## A search over biaxial strain in the (010) plane for the wanted band gap of Si3GeSn2N8 (Pm)

Which biaxial strain in the (010) plane brings the band gap of Si3GeSn2N8 (Pm) to 2.07 eV? We accept anything within 0.01 eV. To find out, we run PBE in VASP. Nothing between the listed points is computed. The available settings are -3, -2, -1 and 0 %.

The search begins at 0 %, which gives 1.80 eV. At the extreme setting used first, the computed value is too low. The remaining settings lie on a single side, and -1 % is taken next. It gives 1.93 eV. A linear estimate from the last two points puts the target near -2.1 %. We run at -2 %, the closest available setting. That gives 2.01 eV. From a straight line through the last two runs, the target sits at roughly -2.8 %. Running at -3 %, the closest option, gives 2.07 eV. This meets the target 2.07 eV within the tolerance. No more runs are needed.